At which share of As replaced by Sb does the band gap of Al2GaAs2P (Cm) reach 1.792 eV, within 0.020 eV? We answer this with HSE06 calculations in VASP. These calculations start from structures relaxed with r2SCAN. The calculations can be set up for the following settings and no others: 0, 25, 50, 75 and 100 %.

The first run, at 25 %, gives 1.855 eV.

This is too high, and one run does not show which way to go. A second run at 0 % gives 2.096 eV.

The result moved away from the target, so we switch to 50 % on the other side and get 1.803 eV.

The result lies within the tolerance, and the target of 1.792 eV is met after three runs.